Finding the biaxial strain in the (0001) plane that gives SiGe3 (P3m1) a target volume per atom

This page tracks a search for the biaxial strain in the (0001) plane that brings the volume per atom of SiGe3 (P3m1) to 21.571 Å³ within 0.080 Å³, with each run done in GPAW 26.7.0 at the r2SCAN level. The settings open to us are -4.5, -3, -1.5 and 0 %, and no runs are possible in between.

The search begins at 0 %, where the value is 22.136 Å³. Our current value is too high. Physics points the way here: stretching a crystal usually gives it more volume. Following that, we moved to −1.5 % and obtained 21.568 Å³. That is close enough to the target of 21.571 Å³, and no further runs are needed. Between the runs, the value of 21.571 Å³ would be hit exactly at around −1.49 %.